We want the strain along [001] under uniaxial stress at which Al2InSbAs2 (Imm2) has a minimum direct gap of 0.919 eV, to within 0.004 eV. The runs below use r2SCAN in VASP. For this question, the choice is limited to -3, -2, -1 and 0 %, since those are the only settings at which runs are possible.

Run 1 is at 0 % and yields 0.889 eV. Starting from an extreme setting, the first result was too low. Settings on that side are exhausted by definition, so we move inward to −2 %. The result there is 0.949 eV. From a linear estimate through the last two points, the target should be reached at roughly −1.0 %. Running at the nearest setting, −1 %, gives 0.921 eV. That meets the target within the tolerance, which ends the search after three runs.